The biaxial strain in the (11-20) plane is varied until the calculated volume per atom of Ge4SnTe4S (R3m) comes within 0.06 Å³ of 27.35 Å³. All runs use rev-vdW-DF2 in VASP. Calculations can be carried out only at the following settings: -1.5, -0.75, 0, +0.75 and +1.5 %.

A first calculation at 0 % gives a value of 27.07 Å³.

At this stage the result was too low. It is known that stretching a crystal usually gives it more volume. Accordingly, the search moved to +0.75 %, where the calculated value was 27.38 Å³.

As this is within the tolerance of the target value, no further runs were made. The search required two runs.

Interpolation between the runs places exactly 27.35 Å³ at about +0.677 %.